### The volume per atom of CeAu4Si2 (Cmmm) as the biaxial strain in the (100) plane is varied

In this exercise we ask at which biaxial strain in the (100) plane the volume per atom of CeAu4Si2 (Cmmm) reaches 19.61 Å³, within 0.06 Å³. We answer the question with PBE calculations in GPAW. Only -3, -1.5, 0, +1.5 and +3 % are available as settings for the runs, and any answer must be chosen from among them.

A first run at 0 % gives a value of 19.09 Å³. Our current result is too low, and we know that stretching a crystal usually gives it more volume. This tells us which side of the range to search, and the next run, with +1.5 %, gives 19.36 Å³. If we draw a straight line through the two most recent results, it meets the target near +2.9 %. We therefore run at +3 %, the closest setting we can use, and get 19.64 Å³. This meets the target of 19.61 Å³ within the tolerance, and the search is complete.